Here is a search problem. Which of these 12 crystals of three elements has a density of states near the Fermi level of 0.492 states/eV per atom to within 0.040 states/eV per atom? We answer it with FLEUR at the WC+SOC level, one candidate after another. Before these calculations, the crystal structures had been relaxed with PBEsol.

To guide the choice, we use the mean atomic mass, which is known for all candidates:

| candidate | mean atomic mass (u) |
|---|---|
| NiPd2Si6 (Immm) | 49 |
| Co2NiSi6 (Immm) | 38 |
| Cu2PtRh (I4/mmm) | 106 |
| CoNiSi4 (P4/mmm) | 38 |
| LuFe2Si2 (I4/mmm) | 69 |
| CoPtSi4 (P4/mmm) | 61 |
| AlIn2P3 (P-3m1) | 58 |
| PtRhRu2 (I4/mmm) | 125 |
| ZrTaC2 (P4/mmm) | 74 |
| TiNbMo2 (Heusler) | 83 |
| ZrTaC2 (R-3m) | 74 |
| AlIn2As3 (P-3m1) | 80 |

To choose the next candidate, we use a trend from earlier results for crystals of three elements: where the mean atomic mass is higher, the density of states near the Fermi level is mostly higher too.

1. The first candidate is LuFe2Si2. Its density of states near the Fermi level comes out as 0.902 states/eV per atom.
2. Since the result exceeds the target, the next candidate has a lower mean atomic mass. This is NiPd2Si6 (49 u), which gives 0.294 states/eV per atom.
3. A linear estimate from the last two results suggests a mean atomic mass of roughly 56 u. We take AlIn2P3, whose mean atomic mass of 58 u is nearest, and get 0.460 states/eV per atom.

This crystal fits the target, and the search is done.